# Targeting a given formation energy within crystals that contain lead

Among 14 crystals that contain lead, a crystal with a formation energy of -0.809 eV/atom, within 0.100 eV/atom, was sought. The formation energy was calculated for one candidate at a time with SevenNet-l3i5 in SevenNet 0.13.0.

Earlier calculations give the following values of the volume per atom for the candidates.

```
candidate,structure,volume per atom (Å³)
IrPb,P6/mmm,22.117
TiNbPb2O6,P4/mmm,13.242
LiPb2BiO6,P4/mmm,15.390
NbGaPb2O6,P4/mmm,13.176
PbS2,I4/mcm,24.261
SrZr2PbO6,I-42m,14.511
Si5Pb3,C222,22.538
HfTiPb2O6,I4/m,13.308
TiAl2PbO6,P4/mmm,10.111
Pb2SeS,C2/m,28.558
SnPb3Te4,Pm-3m,34.842
HfNbPb2O6,P4mm,14.257
Zn2GePbO6,R3,11.470
PbHF,half-Heusler,16.930
```

Among crystals that contain lead, a larger volume per atom has mostly gone with a higher formation energy in earlier results, and the selection was made accordingly. First, SrZr2PbO6 was calculated. The result is -2.825 eV/atom. This is below the target, so a crystal with a larger volume per atom was chosen next: Pb2SeS, whose volume per atom is 28.558 Å³. It gives -0.551 eV/atom. Connecting the last two results by a straight line gives a volume per atom of about 26.964 Å³ for the target. The next candidate, PbS2 (24.261 Å³), gives -0.299 eV/atom. The result for PbS2 moved away from the target, contrary to the rule of thumb, so the volume per atom alone does not determine the outcome. The search was continued. To lower the result, a candidate with a smaller volume per atom was selected: IrPb, with 22.117 Å³. It gives 0.246 eV/atom. Contrary to the expected trend, the result for IrPb is further from the target. The volume per atom is therefore not all that counts. Further candidates were calculated. Since the value exceeds the target, LiPb2BiO6 was taken next because of its smaller volume per atom of 15.390 Å³. The result is -0.818 eV/atom. This crystal meets the criterion, and the search stops here.